This experiment determines, with PBE in VASP, the biaxial strain in the (11-20) plane at which AlGa2P3 (P3m1) has a strain normal to the plane within 0.05 % of 0.57 %. No setting other than -1, -0.5, +0.5 and +1 % can be used in the runs.

First setting: +0.5 %. Result: -0.26 %. At this stage the result is too low, and a crystal that is stretched in a plane usually gets thinner across it. Setting -0.5 % is therefore run next. It gives 0.27 %. The last two runs, joined by a straight line, place the target at about -1.07 %. At -1 %, the nearest setting available, the result is 0.56 %. The result agrees with the target of 0.57 % to within the tolerance, so the search is complete after three runs.